This page records a search for the biaxial strain in the (001) plane that brings the density of HfTi7Si7Ge (Pm) to 5.208 g/cm³ (tolerance 0.020 g/cm³), using PBEsol as implemented in Quantum ESPRESSO 7.5. Results can be obtained at 0, +1.5, +3 and +4.5 %, but not at intermediate or further settings.

The first run, at +1.5 %, gives 5.322 g/cm³. The result up to this point is too high. Given that stretching a crystal usually lowers its density, the setting +4.5 % is taken next, and it gives 5.102 g/cm³. A straight line through the last two runs reaches the target at about +3.1 %. The nearest available setting, +3 %, gives 5.209 g/cm³. This result is close enough to the target, within the stated tolerance, and the search ends at this point.

For reference, the runs are summarised below in the order of their execution.

\begin{tabular}{lr}
\hline
strain (\%) & density (g/cm³) \\
\hline
1.5 & 5.322 \\
4.5 & 5.102 \\
3 & 5.209 \\
\hline
\end{tabular}